Finding a target transverse speed of sound among crystals of four elements

The aim is to find, among 12 crystals of four elements, one with a transverse speed of sound of 3.341 km/s (tolerance 0.090 km/s). Each candidate is calculated in turn with PET-OMat-S in UPET 0.3.1. For reference, here is the volume per atom of every candidate, taken from earlier calculations:

| candidate | structure | volume per atom (Å³) |
|---|---|---|
| HfVMoC2 | R3m | 12.103 |
| Ni2IrRuSi8 | P4/mmm | 14.361 |
| LaYRh2As2 | Imm2 | 21.296 |
| Pd3PtSi3Ge | Cc | 15.549 |
| Co2CuAg3Sn2 | Amm2 | 16.518 |
| NiPdRu2Si8 | P2/m | 15.006 |
| ZrHfAlPd | F-43m | 18.664 |
| Ga3In3As5P | Pmm2 | 26.127 |
| TaNb2WP4 | Amm2 | 15.678 |
| Ti2TaSiC4 | P3m1 | 12.858 |
| ZrTi2WN4 | P-3m1 | 10.596 |
| TaNbMoP3 | Amm2 | 15.531 |

In crystals of four elements, the volume per atom and transverse speed of sound have mostly moved in opposite directions in earlier results: a larger volume per atom, a lower transverse speed of sound. That is used to pick the next candidate. Pd3PtSi3Ge first: 2.495 km/s. Since the value is too low, a smaller volume per atom is needed. HfVMoC2, with 12.103 Å³, gives 3.484 km/s. Fitting a line through the last two results gives a volume per atom of roughly 12.601 Å³. Of the remaining crystals, Ti2TaSiC4 comes closest with 12.858 Å³, and gives 3.393 km/s. That is close enough to 3.341 km/s to be within the tolerance, so this crystal is the one sought.